Screening crystals that contain platinum by maximum zone-centre phonon frequency without LO shift

For 12 crystals that contain platinum, PET-OMat-S calculations in UPET 0.3.1 determine the maximum zone-centre phonon frequency without LO shift one crystal at a time until one matches 385 cm⁻¹ within 6 cm⁻¹.

From earlier calculations, the mean nearest-neighbour distance of every candidate is known:

```
candidate              mean nearest-neighbour distance (Å)
Al2PtRh (C2/m)                                      2.5966
Pt2SiGe (Pmc2_1)                                    2.4546
PtRh7 (Fmm2)                                        2.7114
Fe2CoPt (P2/m)                                      2.6132
TaTlPt (half-Heusler)                               2.7373
FeCo2PtB4 (Pm)                                      1.9833
ScTaFe3Pt3 (P-4m2)                                  2.6888
NiCu3Pt2 (P-3m1)                                    2.5841
Ni2Pt (I4/mmm)                                      2.5228
Fe6CoPt (P4/mmm)                                    2.4997
TiCoPt3Si10 (R3m)                                   2.4333
ZrNiPt2Si4 (Pm)                                     2.4390
```

For crystals that contain platinum, earlier results link a larger mean nearest-neighbour distance to a lower maximum zone-centre phonon frequency without LO shift in most cases, and the choice of the next candidate follows this trend.

FeCo2PtB4 comes first and gives a maximum zone-centre phonon frequency without LO shift of 673 cm⁻¹.

Since the value is too high, we move to a larger mean nearest-neighbour distance and calculate TiCoPt3Si10 (2.4333 Å), which yields 383 cm⁻¹.

This crystal reaches the target of 385 cm⁻¹ within the tolerance, and the search stops.